This page records a search among 8 crystals of three elements for a bulk modulus of 68.37 GPa (tolerance 4.00 GPa). Calculations were done one by one with LDA in SIESTA.

The mean nearest-neighbour distance of each candidate is already known from earlier calculations, and I list it in the table below.

| candidate | mean nearest-neighbour distance (Å) |
|---|---|
| B2PN (P-6m2) | 1.68 |
| Mg2PBr (R3m) | 2.49 |
| Mg2AsBr (R3m) | 2.56 |
| ZrWC2 (P4/mmm) | 2.22 |
| LiYCu4 (F-43m) | 2.58 |
| Hg2TeSe (R3m) | 2.68 |
| CsNa2Bi (Heusler) | 3.45 |
| ZnCd2F6 (P-3m1) | 2.19 |

The choice follows a trend seen earlier among crystals of three elements, where a larger mean nearest-neighbour distance mostly goes with a lower bulk modulus.

I started with ZrWC2, which gives 323.00 GPa.

Since the result is above the target, I picked Hg2TeSe, with a larger mean nearest-neighbour distance of 2.68 Å. Its result is 56.61 GPa.

A straight line through the last two results puts the target at a mean nearest-neighbour distance of about 2.66 Å. The nearest candidate left is LiYCu4 (2.58 Å), and it gives 117.86 GPa.

After three runs, the search ends without a match. Going by the results so far and the rule I used to pick candidates, the crystal I am after should have a mean nearest-neighbour distance between 2.58 Å and 2.68 Å, but none of the untried candidates falls in that range. The closest I got was Hg2TeSe, at 56.61 GPa.